The task: find, among 10 films that contain strontium, a crystal whose density of states near the Fermi level comes within 0.02 states/eV per atom of 0.58 states/eV per atom. VASP computes one candidate after the other with PBEsol. The following table collects the mean nearest-neighbour distance of each candidate, as known from earlier calculations.

```
candidate,crystal structure,film,mean nearest-neighbour distance (Å)
SrCo2As2(101),I4/mmm,7.4 Å,2.42
SrCu2O3(100),Cmmm,5.9 Å,2.00
SrCuPbO3(100),Imm2,5.3 Å,2.07
SrPd2BiP(110),I4mm,6.6 Å,2.56
SrAlSi(11-20),P-6m2,8.5 Å,2.72
SrPdPtAs2(110),P4/nmm,6.6 Å,2.60
Sr2Ca3(110),–,"10 Å, Sr at the surface",3.81
SrCaMg4(10-10),P6_3mc,11.0 Å,3.25
SrSnP(001),–,"9 Å, Sn at the surface",2.62
Sr2AgPtAs2(11-20),P-6m2,8.7 Å,2.65
```

Earlier data on films that contain strontium suggest that the mean nearest-neighbour distance and the density of states near the Fermi level rise together: a larger mean nearest-neighbour distance mostly comes with a higher density of states near the Fermi level. The choice of candidates follows this.

The search starts with SrCaMg4(10-10). Its density of states near the Fermi level is 0.87 states/eV per atom. To bring the value down, we try Sr2AgPtAs2(11-20), with a mean nearest-neighbour distance of 2.65 Å, which is smaller. It returns 0.59 states/eV per atom. This is the crystal the search is after, found after two runs.